We search among 15 crystals that contain germanium for one with a minimum direct gap of 0.905 eV. A difference of 0.070 eV is allowed. Each candidate is calculated in turn with PBE in FLEUR. We did not relax the structures again. They had been relaxed with PBEsol before. We start from the mean atomic mass, which is known for all candidates:

```
candidate,mean atomic mass (u)
GeSnN2 (Ima2),54.8
Si2Ge (P-3m1),42.9
HfNiGe (half-Heusler),103.3
ZrNiGe (half-Heusler),74.2
HfGeO3 (cubic perovskite),59.8
CaMgGe (half-Heusler),45.7
TiGeO3 (R-3),33.7
TiNiGe (half-Heusler),59.7
Sr3GeSe4 (Pm-3m),81.4
ZrGeO4 (I-4m2),38.0
GeSnO3 (Amm2),47.9
TiGe2SnO6 (P4/mmm),40.8
Au2GeO2 (C2/c),99.7
SrMgGe (half-Heusler),61.5
RuGe (zinc blende),86.8
```

The mean atomic mass helps us here. In earlier results for crystals that contain germanium, crystals with a higher mean atomic mass mostly had a smaller minimum direct gap.

The search begins with GeSnO3, which gives 2.691 eV. This lies above the target. So we move to a higher mean atomic mass. Au2GeO2 has 99.7 u and gives 0.942 eV. It is within the tolerance, so the search ends with this crystal.